Biaxial strain in the (0001) plane as a means of setting the maximum zone-centre phonon frequency without LO shift of NaRhO2 (R-3m)

For NaRhO2 (R-3m), the question is which biaxial strain in the (0001) plane brings the maximum zone-centre phonon frequency without LO shift to 516.5 cm⁻¹, within 1.0 cm⁻¹. This is answered by calculations with PBEsol in VASP 6.6.1. Runs are limited to -0.75, 0, +0.75 and +1.5 %, and no intermediate settings are available.

The initial calculation at −0.75 % yields 522.9 cm⁻¹.

A value that is too high at the outermost setting leaves only one direction for the search. The next run therefore used 0 %, and the value obtained was 516.5 cm⁻¹.

This lies within the tolerance, and the search is complete after two runs in total.